The question here is at which pressure the lattice parameter c of GaInAg2S4 (I-4) comes within 0.010 Å of 11.010 Å. I answered it with PBE calculations in ABINIT. Only the settings 0, 1, 2 and 4 GPa are open to calculation here.

I started at 0 GPa, which gives 11.079 Å. So far the value is too high. Since pressure usually shortens the lattice parameters, I moved to 1 GPa, which gives 11.009 Å. With this result the search is finished, after two runs in total.